Among 11 crystals of three elements, one with an entropy at 298 K of 48 J/(K·mol of atoms) is wanted, to within 1 J/(K·mol of atoms). The entropy at 298 K is obtained for each candidate in turn with PET-OMAD-S, using UPET. Known values of mean atomic mass for the candidates are as follows.

\begin{tabular}{lrr}
\hline
candidate & structure & mean atomic mass (u) \\
\hline
InAlN2 & Cm & 42 \\
NaHF2 & R-3m & 15 \\
LiGa2Pt & Heusler & 85 \\
MgZnO2 & P4/mmm & 30 \\
Cd2TeSe & I-42d & 108 \\
ZnPdF6 & R-3 & 36 \\
YCo3B2 & P6/mmm & 48 \\
Ba2TeS & P4/mmm & 109 \\
Al4PN3 & P-43m & 23 \\
Rb3KF4 & Pm-3m & 46 \\
Si3GeO8 & Cmmm & 24 \\
\hline
\end{tabular}

For crystals of three elements, previous results indicate that the mean atomic mass and the entropy at 298 K tend to rise together, a higher mean atomic mass mostly accompanying a higher entropy at 298 K. The next candidate is chosen with this in mind.

The first calculation, for Rb3KF4, yields 40 J/(K·mol of atoms). This is too low, so the next candidate has a higher mean atomic mass: LiGa2Pt, with 85 u. It gives 34 J/(K·mol of atoms). This goes against the rule of thumb: LiGa2Pt lies further from the target, showing that mean atomic mass is not the whole story. The search goes on. Since the result falls short of the target, Ba2TeS is chosen next for its higher mean atomic mass of 109 u. Its value is 48 J/(K·mol of atoms). Being within the tolerance, this crystal satisfies the search, and no further candidates are examined.